Finding the biaxial strain in the (0001) plane that gives Ta5MoN6 (P-6m2) a chosen mean nearest-neighbour distance

The question is which biaxial strain in the (0001) plane brings the mean nearest-neighbour distance of Ta5MoN6 (P-6m2) to 2.1959 Å, within 0.0020 Å. Calculations with PET-MAD-S 1.6 in UPET answer it. Runs are possible only at -1.2, 0, +1.2 and +2.4 %.

Run one is at 0 %. It gives 2.2079 Å.

So far the result is too high. Since stretching a crystal usually moves its atoms apart, the next setting is -1.2 %. It gave 2.1946 Å.

This meets the target of 2.1959 Å within the tolerance. The search stops after two runs.